**Which of the crystals of space group Pm-3m that contain oxygen has the wanted Debye temperature**

We look for a Debye temperature of 348 K, within 10 K, among 9 crystals of space group Pm-3m that contain oxygen. The candidates are calculated one after the other with SevenNet-l3i5, run in SevenNet. Earlier calculations provide a useful starting point. The table lists the mean nearest-neighbour distance of every candidate.

| candidate | mean nearest-neighbour distance (Å) |
|---|---|
| MgSc3O | 2.428 |
| La3YO | 2.817 |
| Ba3PbO | 3.008 |
| Ce3ZrO8 | 2.293 |
| Ca3PbO | 2.643 |
| La3GaO | 2.733 |
| Sr3PbO | 2.826 |
| Sr3MgO | 2.911 |
| Zn3CuO4 | 2.155 |

Among crystals of space group Pm-3m that contain oxygen, a larger mean nearest-neighbour distance has mostly gone with a lower Debye temperature in earlier results. This helps us decide which candidate to try. First in line is La3GaO. The calculated Debye temperature is 192 K. We are below the target, so the next crystal should have a smaller mean nearest-neighbour distance. MgSc3O fits, with 2.428 Å, and gives 433 K. Too high. To bring the value down, we move to a larger mean nearest-neighbour distance. The next candidate is Ca3PbO with 2.643 Å, and it gives 302 K. The search ends here without a match. Judging by the results so far and the rule that guided the search, the wanted crystal should have a mean nearest-neighbour distance between 2.428 Å and 2.643 Å. None of the untried candidates falls in that range. The closest result came from Ca3PbO, at 302 K.